Target band gap 4.18 eV, tolerance 0.20 eV, among 12 crystals of space group P2_1. Calculations one candidate at a time, r2SCAN in the unnamed code. Candidates and their mean nearest-neighbour distance from prior calculations:

| candidate | mean nearest-neighbour distance (Å) |
|---|---|
| CsPH2O4 | 1.46 |
| Mo2SiGe | 2.46 |
| YNbO4 | 2.01 |
| Fe2SiGe | 2.30 |
| HfSiN2O | 1.74 |
| Mn2SiGe | 2.37 |
| Ni4Si3Ge | 2.36 |
| HfSiO4 | 1.72 |
| SiGeN2O | 1.69 |
| Cu5Au5Sn2 | 2.63 |
| Mg2AlInP2O10 | 1.66 |
| HfTiSe4 | 2.58 |

Guide for the search: in crystals of space group P2_1, earlier results pair a larger mean nearest-neighbour distance mostly with a smaller band gap. Starting with Ni4Si3Ge, the band gap comes out as 0.00 eV. Being below the target, this result points to a crystal with a smaller mean nearest-neighbour distance. Mg2AlInP2O10, whose mean nearest-neighbour distance is 1.66 Å, gives 4.52 eV. Linear estimate from the last two results: mean nearest-neighbour distance about 1.71 Å. Closest remaining candidate HfSiO4 (1.72 Å) gives 5.28 eV. The result for HfSiO4 moved away from the target, against the rule of thumb. The mean nearest-neighbour distance is not all that counts. A larger mean nearest-neighbour distance should lower the result. Candidate YNbO4 (2.01 Å) gives 3.18 eV. The last two results, joined by a straight line, place the target near a mean nearest-neighbour distance of 1.87 Å. Of the remaining candidates, HfSiN2O (1.74 Å) is closest. Result 4.17 eV. This crystal meets the target within tolerance, found after five runs. End of search.